The question addressed was at which pressure the change in volume per atom of Si3N4 (I-43d) attains -3.0 %, within 0.1 %. It was answered by vdW-DF-cx calculations performed with SIESTA. For this search, computations are limited to the settings 2, 4, 6 and 8 GPa.

Initially, 2 GPa was used, and -0.8 % was obtained. A value above the target was obtained in the first run, which used a setting at one end of the range. The search is therefore continued on the one remaining side, with 4 GPa. The result is -1.6 %. The last two results, joined by a straight line, place the target at about 7.5 GPa. At 8 GPa, the nearest setting available, -3.1 % was obtained. The tolerance is met, and the search is concluded with three runs in total.